Which of 11 crystals that contain scandium has an effective hole mass of 1.634 mₑ, within 0.070 mₑ? To find out, we calculate the effective hole mass with PBEsol in CP2K for one candidate after another. Before these calculations, all structures had been relaxed with r2SCAN.

For each candidate, the band gap from earlier calculations is as follows.

| candidate | band gap (eV) |
|---|---|
| Sc4InN5 (Immm) | 0.523 |
| LaMgScO4 (P4/nmm) | 2.041 |
| Sc3In2N5 (R3m) | 0.997 |
| LuScAl2O6 (P2_1/c) | 2.936 |
| LaScAl2O6 (P-3m1) | 3.344 |
| LuScO3 (R-3c) | 2.883 |
| Sc4InN5 (R-3m) | 0.403 |
| LuYSc2Ta4O16 (C2) | 3.786 |
| LuScAl2Se6 (P2_1/c) | 0.459 |
| YScTaNbO8 (P2) | 3.640 |
| Y2Sc3Al2InN8 (Pmm2) | 0.575 |

Earlier results for crystals that contain scandium show that those with a larger band gap mostly have a larger effective hole mass. This guides the choice of the next candidate.

We start with Y2Sc3Al2InN8. Its effective hole mass is 0.421 mₑ. The value lies below the target. The next candidate, LaScAl2O6, has a larger band gap of 3.344 eV and yields 1.517 mₑ. The last two results, joined by a straight line, suggest a band gap of about 3.640 eV. Among those left, YScTaNbO8 (3.640 eV) is closest. The result is 2.026 mₑ. No candidate was found. Going by the results collected and the rule used to choose candidates, a crystal that meets the target would have a band gap between 3.344 eV and 3.640 eV. None of the candidates still untried falls there. The best result, 1.517 mₑ, belongs to LaScAl2O6.